**Screening crystals of space group Cm by transverse speed of sound**

Which of 9 crystals of space group Cm comes to a transverse speed of sound of 2.65 km/s, within 0.05 km/s, is found by calculating the candidates one after another with PET-OMat-S in UPET 0.3.1.

For each of the candidates, the volume per atom is known from previous calculations:

```
candidate   volume per atom (Å³)
AlGa2InSb4                31.617
CuRh                      13.155
Ni7RuSi8                  12.377
NaLiSi4N6                 10.401
Ta3NbN4O4                 13.811
AlIn2BP4                  20.755
ScAlInBP4                 18.783
MgZnCd2Se4                27.530
Mg6Te4SeS                 24.198
```

The choice of candidates is guided by what earlier results show for crystals of space group Cm: a larger volume per atom usually comes with a lower transverse speed of sound.

Starting with ScAlInBP4, we find a transverse speed of sound of 3.36 km/s. The last result lies above the target, which calls for a larger volume per atom. The candidate Mg6Te4SeS, at 24.198 Å³, yields 2.73 km/s. The result is above the target. Turning to a crystal with a larger volume per atom, we pick MgZnCd2Se4 (27.530 Å³) and get 1.94 km/s. No crystal turns up at the end of this search. What the calculations have shown, combined with the rule used to pick candidates, is that the right volume per atom should fall between 24.198 Å³ and 27.530 Å³. None of the candidates still untested has a value in that interval. Among the three runs carried out, Mg6Te4SeS came nearest, at 2.73 km/s.